At what biaxial strain in the (0001) plane does the maximum zone-centre phonon frequency without LO shift of Na2LiCuSe2 (P-6m2) come to 457 cm⁻¹, within a tolerance of 1 cm⁻¹? Calculations with PBEsol in VASP are used to find out. Calculations for this entry are available only at -1, -0.5, 0, +0.5 and +1 %.

The first run, at 0 %, gives 460 cm⁻¹. This is too high, and since a single run does not show which way to go, a second one is made at −1 %, giving 477 cm⁻¹. That moved away from the target. Going to the other side, to +0.5 %, gives 453 cm⁻¹. This search does not end in a match. The results for the neighbouring settings 0 % and +0.5 % lie on either side of the target of 457 cm⁻¹, each outside the tolerance. The nearer is 0 % at 460 cm⁻¹. By linear interpolation, the target corresponds to about +0.21 %.